This search looks for the biaxial strain in the (001) plane that brings the mean nearest-neighbour distance of HfO2 (rutile) to 2.048 Å. A deviation of up to 0.003 Å is accepted. All runs use PET-OMat-S in UPET. Runs were possible only at the settings -3, -1.5, 0, +1.5 and +3 %.

We begin at 0 %. The result is 2.095 Å. The value obtained so far is too high. Since stretching a crystal usually moves its atoms apart, the search moves to -3 %. This run gives 2.046 Å. The result is within the tolerance. No further runs are needed. The exact target of 2.048 Å would lie at roughly -2.88 %, by interpolation between the runs.